Question: which of 11 crystals of four elements has a minimum direct gap of 1.564 eV, within 0.080 eV? We calculate the minimum direct gap with LDA in CP2K, one candidate at a time.

Here is the formation energy of each candidate, known from earlier calculations:

| candidate | formation energy (eV/atom) |
|---|---|
| ZrAl2PbO6 (I-42m) | -2.8890 |
| AlAgSeS (I2_12_12_1) | -0.7308 |
| MgZnSeS (Pmm2) | -1.0268 |
| YAl2GaN4 (P-42m) | -1.3655 |
| AlIn2AsP2 (I-4m2) | -0.3313 |
| VInN2Cl2 (Cm) | -0.8257 |
| YScIn2N4 (Cm) | -1.1219 |
| SnPbSeC (P3m1) | 0.5983 |
| La2SnPbO6 (R-3) | -2.5655 |
| ZnCd2SnO4 (Pmm2) | -1.2407 |
| AlGaSbAs (I2_12_12_1) | -0.2775 |

Earlier results for crystals of four elements show that those with a higher formation energy mostly have a smaller minimum direct gap. That guides the choice here.

We start with AlIn2AsP2, which gives 0.841 eV.

Below target. Next is ZnCd2SnO4, with a lower formation energy of -1.2407 eV/atom. Result: 1.576 eV.

That matches the target of 1.564 eV, so this crystal is the one, found after two runs.